Here the task is to find which pressure gives Ni2PtSi3Ge3 (Amm2) a mean nearest-neighbour distance of 2.395 Å, within 0.001 Å, and r2SCAN calculations in VASP 6.6.1 do the work. We're limited here, because the only settings available for a run are 0, 4, 8, 12 and 16 GPa.

First we try 0 GPa. That gives 2.421 Å. What we have so far is too high. Physics helps here: pressure usually brings the atoms closer together. Following that, the next setting is 4 GPa, and it gives 2.415 Å. Following a straight line through the last two results lands us near 17.3 GPa. Running at the closest setting, 16 GPa, we get 2.395 Å. That result is within the tolerance, and the search ends.